Biaxial strain in the (001) plane as a route to a target volume per atom in MnCoNi6 (P4/mmm)

The question here is the biaxial strain in the (001) plane at which MnCoNi6 (P4/mmm) attains a volume per atom of 11.33 Å³, within 0.02 Å³, and it is answered by calculations with PBE in the unnamed code. Runs could be performed at 0, +1.5, +3 and +4.5 % and at no other settings.

To begin with, a run at +3 % gives 11.47 Å³. The value so far was too high. Since stretching a crystal usually gives it more volume, the next run moved to +1.5 %, which gave 11.33 Å³. Since this is within the tolerance of the target value, the search was complete after two runs.